Consider Zr2SN2 (P-3m1). Calculations with PBEsol in Quantum ESPRESSO are used to find the biaxial strain in the (0001) plane at which its phonon-limited hole mobility at 300 K equals 190 cm²/(V s), to within 2 cm²/(V s). The mobility also draws on other calculations: HSE06 bands from VASP, and GGA electron–phonon couplings from Quantum ESPRESSO. Only the settings -1, 0, +1 and +2 % are open to calculation, so the search proceeds over this list alone.

The first run, at 0 %, gives 208 cm²/(V s). This is too high, and a single run does not tell us which way to go, so we make a second run at +2 %. It gives 178 cm²/(V s). A straight line through the last two runs reaches the target at about +1.2 %. The nearest available setting is +1 %, and it gives 190 cm²/(V s). The result is within the tolerance of the target, so we stop here, having made three runs.